# Locating a target minimum direct gap within a set of crystals of space group Amm2

To find a crystal among 16 crystals of space group Amm2 with a minimum direct gap of 2.4 eV (within 0.1 eV), candidates were calculated one after another at the r2SCAN level using the unnamed code. For each candidate, the table below gives the volume per atom obtained in earlier calculations.

| candidate | volume per atom (Å³) |
|---|---|
| K2TiMoO6 | 12.77 |
| BaSn2PbO6 | 13.92 |
| RbLuTi2O6 | 12.07 |
| Al2In2BiP3 | 25.64 |
| MgZn7O8 | 11.80 |
| SiPN3 | 10.80 |
| SrTiO3 | 11.96 |
| Zr3TiO8 | 10.98 |
| Ta3VO10 | 16.25 |
| SnAs2H5CI3 | 27.96 |
| Al4As3P | 22.27 |
| KScTi2O6 | 11.84 |
| NbInPb2O6 | 14.53 |
| MgZnSi4O10 | 9.52 |
| AlGa3P4 | 20.34 |
| Si7Ge | 20.44 |

Earlier results for crystals of space group Amm2 show that those with a larger volume per atom mostly have a smaller minimum direct gap. This guides the choice among the candidates. The search starts with RbLuTi2O6, which yields a minimum direct gap of 3.3 eV. As the result is too high, Ta3VO10 was taken next because of its larger volume per atom, 16.25 Å³, and it gives 2.4 eV. Since this lies within the tolerance, this crystal is the one that was looked for, and two runs were needed in all.